Calculations with PET-OMat-S in UPET 0.3.1 were made, one candidate at a time, to find which of 14 crystals of four elements had a maximum zone-centre phonon frequency without LO shift of 228 cm⁻¹ within 40 cm⁻¹. The table below lists the mean nearest-neighbour distance of each candidate, taken from earlier calculations.

| candidate | mean nearest-neighbour distance (Å) |
|---|---|
| Li2PtP2O7 (Imma) | 1.6538 |
| Mn2CoPdSb2 (R3m) | 2.5393 |
| Zr2TaSiC2 (P3m1) | 2.3503 |
| Zn4CdSe3S2 (R3m) | 2.4298 |
| Li2IrWO6 (R-3) | 1.9593 |
| Cd3HgTe3S (P3m1) | 2.7566 |
| BeBi3PS4 (P-43m) | 2.4301 |
| Hf4Cr2CN (P-3m1) | 2.4146 |
| MnCrCd2Pt2 (R3m) | 2.7276 |
| ScInPN (P3m1) | 2.2810 |
| NaTaH3O (P-1) | 1.9532 |
| Sc2Ga2InN5 (R-3m) | 2.2203 |
| NbRuCN (R3m) | 2.0902 |
| MgCo4NiO8 (F-43m) | 1.9299 |

The candidates were ordered using earlier results for crystals of four elements: in those, a larger mean nearest-neighbour distance mostly meant a lower maximum zone-centre phonon frequency without LO shift.

ScInPN came first and gave a maximum zone-centre phonon frequency without LO shift of 457 cm⁻¹.

Being too high, the result pointed to a larger mean nearest-neighbour distance. BeBi3PS4 (2.4301 Å) was calculated next and gave 598 cm⁻¹.

With BeBi3PS4, the result moved away from the target despite its mean nearest-neighbour distance. The rule of thumb did not hold here, and the search went on. Since the value exceeded the target, MnCrCd2Pt2, with its larger mean nearest-neighbour distance of 2.7276 Å, was taken next, giving 154 cm⁻¹.

Too low, so the search moved to a smaller mean nearest-neighbour distance, choosing Mn2CoPdSb2 at 2.5393 Å. It gave 231 cm⁻¹.

That result was within the tolerance, and the search among the crystals ended with this one.